At which biaxial strain in the (0001) plane does the volume per atom of WP (WC type) reach 14.1 Å³, within 0.1 Å³? Calculations with WC in Quantum ESPRESSO answer this. Calculations can be run only at the settings -3, -1.5, 0, +1.5 and +3 %, so the answer has to be taken from among these values.

A first run is made at 0 %. It gives 14.4 Å³. Here the value is too high, and stretching a crystal usually gives it more volume. This points to -3 % as the next setting, which yields 13.8 Å³. Drawing a straight line through the two latest points puts the target at roughly -1.5 %. At -1.5 %, the nearest available setting, the result is 14.1 Å³. This meets the target of 14.1 Å³ within the tolerance, and no further runs are needed.